The aim here is to find the pressure at which Zr2TiO6 (Immm) has a change in volume per atom of -3.0 %, within 0.2 %, using rigid-ion Morse calculations in LAMMPS 22 Jul 2025. Calculations can be carried out only at 2.5, 5, 7.5 and 10 GPa, so any answer is restricted to these settings.

Starting at 5 GPa gives a value of -1.7 %. Since the value is too high and one run gives no sense of direction, 7.5 GPa is tried next. The result is -2.5 %. Drawing a straight line through the two most recent points suggests about 9.1 GPa. The closest setting that can be used is 10 GPa, yielding -3.3 %. No setting meets the tolerance. The target of -3.0 % lies between the results for the neighbouring settings 7.5 GPa and 10 GPa, but neither is close enough. The nearer is 10 GPa, at -3.3 %. A straight line between the two results reaches the target at about 9.1 GPa.

The table below lists every run described above, in the order in which it was carried out.

| pressure (GPa) | change in volume (%) |
|---|---|
| 5 | -1.7 |
| 7.5 | -2.5 |
| 10 | -3.3 |